### Which of the crystals of three elements has the wanted elastic constant C44

The question is this. Which of 14 crystals of three elements has an elastic constant C44 of 65.5 GPa, within 3.0 GPa? The elastic constant C44 is calculated for one candidate at a time, with r2SCAN in GPAW 26.7.0.

We begin with known results. Earlier calculations provide the volume per atom of each candidate, as listed below.

```
candidate              volume per atom (Å³)
ScNiSb (half-Heusler)                  18.7
BaCd2P2 (P-3m1)                        25.8
CsLiS (P6_3/mmc)                       27.9
Li2PdH4 (I4/mmm)                        9.4
TiNiGe (half-Heusler)                  14.8
Li2AlPd (F-43m)                        14.0
Cs2BrCl (Heusler)                      38.1
KSnP (P6_3mc)                          29.5
AlAuTe2 (I-42d)                        30.0
GaInAs2 (P-4m2)                        25.6
AlIn2Sb3 (P3m1)                        33.0
LiPd2Si (Heusler)                      13.0
CsNa2Sb (Heusler)                      32.9
LaAlGe (I4_1md)                        23.6
```

We draw on earlier results for crystals of three elements. In these, a larger volume per atom usually comes with a lower elastic constant C44. The search is guided accordingly.

A first calculation, for TiNiGe, gives an elastic constant C44 of 104.0 GPa. The result lies above the target. We therefore turn to a crystal with a larger volume per atom: GaInAs2, at 25.6 Å³. Its value is 46.6 GPa. Drawing a straight line through the last two points, we expect the target at a volume per atom of roughly 22.0 Å³. We take LaAlGe (23.6 Å³), the nearest remaining. The result is 58.2 GPa. Too low. We move to a smaller volume per atom and select ScNiSb, with 18.7 Å³. There the value is 71.3 GPa. The search ends here without a match. The results so far, together with the rule that guided the search, place the wanted crystal at a volume per atom between 18.7 Å³ and 23.6 Å³. None of the untried candidates lies in that range. The closest result was that of ScNiSb, at 71.3 GPa.